The aim is to find the biaxial strain in the (001) plane that brings the mean nearest-neighbour distance of Ni4Si3Ge (Pm) to 2.317 Å, with a tolerance of 0.001 Å. Runs were done with PET-OMat-S in UPET 0.3.1. Runs can only be performed at the following settings: -2.4, -1.2, 0, +1.2 and +2.4 %.

The initial run was done at 0 % and yields 2.305 Å. The value so far is too low. Since stretching a crystal usually moves its atoms apart, the next run uses +1.2 %, which gives 2.312 Å. The linear estimate based on the last two points is about +2.1 %. Since +2.4 % is the nearest setting that can be used, it was run next and yields 2.319 Å. Between the adjacent settings +1.2 % and +2.4 %, the result passes through the target of 2.317 Å, but both values miss it by more than the tolerance. The best available setting is therefore +2.4 %, with 2.319 Å. A linear estimate puts the crossing at about +2.1 %.